Picking a crystal from crystals that contain scandium to match a set maximum zone-centre phonon frequency without LO shift

Question: which of these 9 crystals that contain scandium reaches a maximum zone-centre phonon frequency without LO shift of 230.89 cm⁻¹, within 20.00 cm⁻¹? I answer it by calculating candidates one by one with MACE-MPA-0 in MACE. Here is the volume per atom of each candidate as known from earlier calculations.

```json
[
  {"candidate": "ScNbGa2", "structure": "Pmmm", "volume per atom (Å³)": 17.3},
  {"candidate": "Sc3AlInN5", "structure": "R3m", "volume per atom (Å³)": 11.2},
  {"candidate": "Y6ScInN8", "structure": "P2/m", "volume per atom (Å³)": 14.2},
  {"candidate": "Sc2GaAuGe2", "structure": "Pmm2", "volume per atom (Å³)": 18.7},
  {"candidate": "KScTi2O6", "structure": "Pmm2", "volume per atom (Å³)": 13.0},
  {"candidate": "ScSn2BiO6", "structure": "P4/mmm", "volume per atom (Å³)": 14.7},
  {"candidate": "LaYSc2O6", "structure": "Fm-3m", "volume per atom (Å³)": 13.2},
  {"candidate": "ScSe", "structure": "rock salt", "volume per atom (Å³)": 20.3},
  {"candidate": "YScInN3", "structure": "P3m1", "volume per atom (Å³)": 13.1}
]
```

Earlier results for crystals that contain scandium show that those with a larger volume per atom mostly have a lower maximum zone-centre phonon frequency without LO shift. I use this to choose the next candidate.

For ScSn2BiO6, my first candidate, I obtain 661.72 cm⁻¹.

To bring the value down I need a larger volume per atom, so I calculate ScSe (20.3 Å³) and find 193.13 cm⁻¹.

To bring the value up I need a smaller volume per atom, so I calculate Sc2GaAuGe2 (18.7 Å³) and find 226.88 cm⁻¹.

That matches the target of 230.89 cm⁻¹ within the tolerance, so I stop here.